The aim is a crystal among 14 crystals that contain nitrogen whose density is 4.0 g/cm³, within 0.2 g/cm³. The density is obtained with rVV10 in Quantum ESPRESSO 7.5 for one candidate after another. The table lists the known mean atomic mass of every candidate.

```
candidate,mean atomic mass (u)
B2PN (P-6m2),16.7
AlB5N6 (P-62m),13.8
Zr3CN2 (P-3m1),52.3
AlGa2N3 (Fmm2),34.7
NbVN2 (P-6m2),43.0
Al2GaInN4 (P-42m),36.8
AlB3As2N2 (Pmm2),29.7
AlGa2N3 (P3m1),34.7
ScInN2 (R-3m),46.9
H5C4SNO4 (P-1),10.9
BN (P6_3/mmc),12.4
Al2B2P3N (P-6m2),22.8
AlGa4InN6 (Cmm2),42.1
H3C8N2O2 (P2_1),10.6
```

Earlier data on crystals that contain nitrogen show that the density is mostly higher where the mean atomic mass is higher. This holds for crystals that contain nitrogen and directs the search.

The search starts with BN, which gives 2.3 g/cm³.

Since the value is below the target, Al2B2P3N is chosen for its higher mean atomic mass of 22.8 u. Its result is 2.0 g/cm³.

With Al2B2P3N, the result moves the wrong way despite the rule of thumb, so the mean atomic mass does not explain everything. The search proceeds. With the value too low, the next candidate is Al2GaInN4, with a higher mean atomic mass (36.8 u). It yields 5.0 g/cm³.

By a straight line through the two latest results, the target lies near a mean atomic mass of 32.1 u. The nearest remaining candidate is AlB3As2N2, with 29.7 u, which gives 3.5 g/cm³.

The target lies above this value, so AlGa2N3 (Fmm2), at a higher mean atomic mass of 34.7 u, is calculated next: 4.1 g/cm³.

This crystal satisfies the target, and no further candidates are needed.